At which pressure does the mean nearest-neighbour distance of MgZn2Ag (Heusler) come to 2.658 Å, within 0.005 Å? Calculations with PBEsol, carried out in Quantum ESPRESSO 7.5, are used to answer this. A run may be performed at each of the settings 0, 4, 8 and 12 GPa, but at no other setting.

The search begins at 0 GPa, where the result is 2.731 Å. With the value too high, the choice of the next setting follows from physics: pressure usually brings the atoms closer together. The run at 4 GPa gives 2.692 Å. Drawing a straight line through the last two points puts the target near 7.5 GPa. The next run is therefore made at 8 GPa, the nearest available setting, and gives 2.660 Å. This lies within the tolerance of the target value, and no further runs are needed.